At which biaxial strain in the (110) plane does the maximum zone-centre phonon frequency without LO shift of Si3Sn (P-4m2) reach 436.82 cm⁻¹, within 1.00 cm⁻¹? Calculations with PBE in CP2K 2026.2 answer this. The choice is limited to -1, 0, +1 and +2 %, since runs are possible only there.

At +2 %, the first run gives 433.67 cm⁻¹. Too low at the end of the range: the first run leaves only one side to search. Running +1 % next gives 438.59 cm⁻¹. The neighbouring settings +1 % and +2 % bracket the target of 436.82 cm⁻¹, but neither result lies within the tolerance. The closest is +1 %, with 438.59 cm⁻¹. A straight line between the two results reaches the target at about +1.4 %.